Among 11 crystals of space group Pmmn, one is sought whose mean nearest-neighbour distance equals 3.2963 Å to within 0.0300 Å. Calculations with PBE in VASP are made for a single candidate at a time. The mean atomic mass is already known for every candidate and is listed below.

| candidate | mean atomic mass (u) |
|---|---|
| AlCu3 | 54.41 |
| MgTi2O5 | 25.00 |
| FeNi3 | 57.98 |
| TiNbSiGe | 60.37 |
| Cu3Sn | 77.34 |
| MgZnO2 | 30.42 |
| TiAgPd2 | 92.14 |
| AlSb | 74.37 |
| HfTaSi2 | 103.90 |
| Sn | 118.71 |
| ZrHfSe4 | 97.60 |

The choice is guided by earlier results for crystals of space group Pmmn, in which a higher mean atomic mass usually accompanies a larger mean nearest-neighbour distance.

AlCu3 is taken first, and its mean nearest-neighbour distance is 2.5855 Å.

With the value below the target, a candidate with a higher mean atomic mass is needed, and Sn (118.71 u) gives 3.2853 Å.

With this the search is complete after two runs: this is the crystal required.